Out of 11 crystals of space group R3m that contain silver, I looked for one with an elastic constant C12 of 86 GPa, within 1 GPa. Each candidate was calculated in turn using EAM in LAMMPS.

The following table shows the mean nearest-neighbour distance of each candidate, which was obtained in earlier calculations.

| candidate | mean nearest-neighbour distance (Å) |
|---|---|
| AlCu3Ag | 2.655 |
| Al2Cu2Ag | 2.722 |
| Al3Cu3Ag | 2.657 |
| Al2CuAg | 2.738 |
| AlCu2Ag | 2.634 |
| Cu4Ag3Pt | 2.621 |
| NiCu2Ag | 2.570 |
| TiAl2Ag | 2.879 |
| CoNi3Ag4 | 2.659 |
| Al2CuAg2 | 2.759 |
| AlCu2Ag2 | 2.662 |

Previous results indicate that, for crystals of space group R3m that contain silver, those with a larger mean nearest-neighbour distance tend to have a lower elastic constant C12. I used this to select the candidates.

1. I began with Al3Cu3Ag, which gives 81 GPa.
2. Since the result is too low, I moved to AlCu2Ag, whose mean nearest-neighbour distance is smaller at 2.634 Å, and this gives 92 GPa.
3. A linear estimate based on the last two results suggests a mean nearest-neighbour distance of about 2.647 Å. Of the remaining crystals, AlCu3Ag (2.655 Å) lies nearest to this, and its result is 86 GPa.

This is within the tolerance, so this crystal is the one that was being looked for.